Here the task is to pick, out of 13 crystals that contain zirconium, one whose band gap is 2.680 eV, within 0.100 eV. Each candidate is run separately with PBEsol in GPAW.

Each candidate's mean atomic mass is already available and listed here.

| candidate | structure | mean atomic mass (u) |
|---|---|---|
| CsRbZrF6 | P3m1 | 47.07 |
| Zr4HfO10 | I4/m | 46.89 |
| NaZr2BiO6 | R3 | 51.04 |
| KSrZrNbO6 | P4/nmm | 40.68 |
| Zr5HfN8 | R-3m | 53.33 |
| ZrHf2TiN4 | Cmmm | 69.01 |
| ZrCu2P2 | P-3m1 | 56.05 |
| KYZr2O6 | P4/mmm | 40.64 |
| Zr3TaSi3Ge | Pm | 76.44 |
| PbZrO3 | Amm2 | 69.28 |
| ZrHfSn2O6 | Pmm2 | 60.31 |
| ZrCoSiGe | Pm | 62.72 |
| Zr4Te3SeS4 | Cm | 79.58 |

For crystals that contain zirconium, earlier results suggest that a higher mean atomic mass usually comes with a smaller band gap, so the choice follows that trend.

For Zr5HfN8, the first candidate, the calculation gives 0.527 eV. Since the result is below the target, I picked KYZr2O6, with a lower mean atomic mass of 40.64 u, and got 2.664 eV. It falls within the tolerance, so the crystal has been found.